# Searching sulfur-doped crystals for a chosen change in volume per atom

To find a crystal with a change in volume per atom of -1.41 %, within 0.20 %, among 12 sulfur-doped crystals, we calculate the change in volume per atom of the candidates one by one, with r2SCAN in the unnamed code. For each candidate the distance to the site's neighbours is known from earlier calculations, and the values are as follows.

| candidate | crystal structure | defect | mean distance to neighbours (Å) |
|---|---|---|---|
| ScInN2 | P4/mmm | S-doped, cell of 32 atoms | 2.490 |
| Sr5TeSe4 | I4/m | S-doped, cell of 40 atoms | 3.110 |
| YBi2BrO4 | P4/mmm | S-doped, cell of 32 atoms | 3.648 |
| In2SbAs | I-42d | S-doped, cell of 32 atoms | 2.683 |
| Rb3As | P6_3/mmc | S-doped, cell of 24 atoms | 3.782 |
| LiLa2FeO6 | R-3 | S-doped, cell of 40 atoms | 2.188 |
| Ba3SiO5 | I4/mcm | S-doped, cell of 36 atoms | 2.103 |
| SiSn | Pmma | S-doped, cell of 32 atoms | 2.727 |
| Ti2AlC | P6_3/mmc | S-doped, cell of 32 atoms | 2.265 |
| GaAgO2 | Pna2_1 | S-doped, cell of 32 atoms | 2.256 |
| ZnAg2SiO4 | Pc | S-doped, cell of 32 atoms | 2.147 |
| Zn2TeSe | P-4m2 | S-doped, cell of 32 atoms | 2.373 |

We are guided by earlier results for sulfur-doped crystals, in which those with a larger distance to the site's neighbours mostly show a smaller change in volume per atom.

We start with S-doped LiLa2FeO6, which gives 3.97 %.

That is too high, so we turn to a crystal with a larger distance to the site's neighbours: S-doped YBi2BrO4, whose distance to the site's neighbours is 3.648 Å. It gives -1.47 %.

That matches the target of -1.41 %, so this crystal is the one sought.